Finding the shear strain between [11-20] and [1-100] that gives Ti2W2SiC3 (P-3m1) the mean nearest-neighbour distance we want

Which shear strain between [11-20] and [1-100] gives Ti2W2SiC3 (P-3m1) a mean nearest-neighbour distance of 2.1789 Å, to within 0.0009 Å? We find out by calculating with PET-OMAD-S in UPET 0.3.1. Here the calculations cover 0, +1.2, +2.4 and +3.6 % and no other settings.

The first run, at 0 %, gives 2.1813 Å.

Starting at an end of the range, we get a value that is too high. That leaves one direction to search in. +2.4 % comes next and gives 2.1725 Å.

If we draw a straight line through the last two points, it reaches the target near +0.7 %. We run the closest available setting, +1.2 %, and get 2.1768 Å.

We end up stuck between 0 % and +1.2 %. They are neighbours, and 2.1789 Å lies between their results, yet neither is within the tolerance. +1.2 % comes closest with 2.1768 Å. A straight line between the two puts the target at roughly +0.6 %.